# Setting pressure for a target density in Ag2S (antifluorite)

Which pressure gives Ag2S (antifluorite) a density of 10.31 g/cm³? The tolerance is 0.20 g/cm³. Runs with PBEsol in the unnamed plane-wave code settle this. Only the settings -2, -1, 0, 3, 7, 15, 30, 50, 75 and 100 GPa are available for runs.

The first run, at 0 GPa, gives 7.29 g/cm³.

It is known that pressure raises the density. The value reached so far is too low. The next run therefore uses 50 GPa. Its result is 9.71 g/cm³.

More of the same change is needed. At 75 GPa the value is 10.43 g/cm³.

This value counts as a match for the target of 10.31 g/cm³. The search ends here.

All runs described above appear in the following table. They are given in the order of execution.

| pressure (GPa) | density (g/cm³) |
|---|---|
| 0 | 7.29 |
| 50 | 9.71 |
| 75 | 10.43 |